We search for the pressure that brings the lattice parameter a of HfSn2S6 (C2/m) to 12.636 Å, within 0.040 Å, using PBE+D3(BJ) calculations in VASP 6.6.1. Runs can be made at 0, 1.5, 3, 4.5 and 6 GPa and at no other settings.

The run at 0 GPa comes first and gives 13.164 Å. The value so far is too high. Since pressure usually shortens the lattice parameters, the next setting is 3 GPa, which gives 12.621 Å. This is within tolerance of the target, 12.636 Å, and the search ends after two runs.